This section searches 13 crystals that contain sulfur for a minimum direct gap of 7.129 eV, with a tolerance of 0.100 eV. Each candidate is calculated in turn with HSE06@PBE using GPAW. The geometries had been optimized with r2SCAN prior to the calculations reported here. The candidates and their known mean atomic mass are listed in the table below.

| candidate | mean atomic mass (u) |
|---|---|
| MgCd5SeS5 (Cm) | 68.8 |
| Cd5HgSe3S3 (P3m1) | 91.3 |
| HfPbSO2 (P4/mmm) | 89.9 |
| Na2SO4 (Fddd) | 20.3 |
| Sn4Se3S5 (R3m) | 72.7 |
| RbYS2 (R-3m) | 59.6 |
| BaZnSO (Cmcm) | 62.7 |
| CaAlInTe2S2 (C2) | 71.6 |
| CsInS2 (I4/mcm) | 78.0 |
| MgZn2Hg2S5 (Imm2) | 71.7 |
| Cd6Te4SeS (P3) | 108.0 |
| CsAu3S2 (P-3m1) | 131.3 |
| Mg4Se3S5 (P1) | 41.2 |

Within crystals that contain sulfur, earlier results link a higher mean atomic mass to a smaller value of minimum direct gap in most cases. The candidates are chosen accordingly.

1. First, CsInS2 is calculated, giving a minimum direct gap of 3.125 eV.
2. Too low a value calls for a lower mean atomic mass, so Mg4Se3S5 (41.2 u) follows. It gives 1.301 eV.
3. The calculation for Mg4Se3S5 did not bring the result closer to the target, which shows that factors other than the mean atomic mass play a part. The search goes on. To raise the value, the next candidate is Na2SO4, with a lower mean atomic mass of 20.3 u. Its result is 7.190 eV.

With this result the search for a crystal matching 7.129 eV is complete.